Screening crystals of three elements for a target maximum instantaneous d-shell moment

The search covers 14 crystals of three elements, with the goal of a maximum instantaneous d-shell moment of 3.074 μB within 0.100 μB. One candidate at a time is calculated with PBEsol+DMFT, run in w2dynamics. Structural relaxation was carried out in advance with PBEsol, and the values were calculated for those structures. DMFT describes the paramagnet at 600 K. The table below gives the maximum lasting d-shell moment of each candidate, taken from earlier calculations.

\begin{tabular}{lrr}
\hline
candidate & structure & max. lasting moment of a d shell (μB) \\
\hline
Mn3FeNi12 & Im-3m & 3.37 \\
Fe2RuSn3 & Imma & 2.20 \\
CsNbS3 & Amm2 & 0.06 \\
Cd5CuO6 & P31m & 0.94 \\
La2CuO4 & I4/mmm & 0.17 \\
TiCo2Sn & Heusler & 0.53 \\
FeCo2Ni & P4/mmm & 2.08 \\
GaRu3Ge2 & P6/mmm & 0.28 \\
CrBiO3 & R3c & 2.89 \\
ZnCuO2 & P4/mmm & 0.92 \\
FeCN2 & P-6m2 & 3.69 \\
Cr2NiS4 & C2/m & 2.62 \\
Co2AuSn & P4/mmm & 0.56 \\
AlFe2Sn & Heusler & 0.36 \\
\hline
\end{tabular}

Previous work on crystals of three elements indicates that a larger maximum lasting d-shell moment usually accompanies a larger maximum instantaneous d-shell moment. This relation helps decide which candidate to try next.

The first candidate is FeCN2, and its maximum instantaneous d-shell moment comes out as 3.738 μB.

Since the last result is too high, CrBiO3 is chosen next for its smaller maximum lasting d-shell moment of 2.89 μB. The calculation gives 3.035 μB.

That value is close enough to the target of 3.074 μB, so this crystal is the one sought.